The biaxial strain in the (0001) plane at which Ti2PbC (P6_3/mmc) reaches a desired mean nearest-neighbour distance

At which biaxial strain in the (0001) plane does the mean nearest-neighbour distance of Ti2PbC (P6_3/mmc) reach 2.351 Å, within 0.001 Å? Calculations with PET-OMAD-S in UPET 0.3.1 answer this. We can compute the crystal only at -1.5, -0.75, 0, +0.75 and +1.5 %.

At +0.75 %, the calculation returns 2.358 Å. The value so far is too high. Since stretching a crystal usually moves its atoms apart, the next run moves to 0 %, which gives 2.351 Å. At 0 %, the result of 2.351 Å lies within the tolerance, and the search ends after two runs.